The task is to find the share of Se replaced by S that brings the mean nearest-neighbour distance of KLiSe (P4/nmm) to 2.767 Å within 0.006 Å. To this end, calculations were performed with PBEsol in VASP. Only the settings 0, 25, 50, 75 and 100 % are open to calculation in the present work.

The initial run was made at 100 % and produced 2.727 Å. The starting setting was the most extreme one available. Its value fell short of the target. Settings on the far side do not exist, so the search moved the other way. With 75 %, the value is 2.742 Å. On a straight-line estimate through the last two results, the target lies at about 33 %. The next run was therefore made at 25 %, the nearest possible setting, and gave 2.789 Å. A linear estimate from the last two results places the target at about 48 %. The run was made at 50 %, the closest setting available, and yielded 2.764 Å. This lies within the tolerance of the target, and the search is concluded after four runs.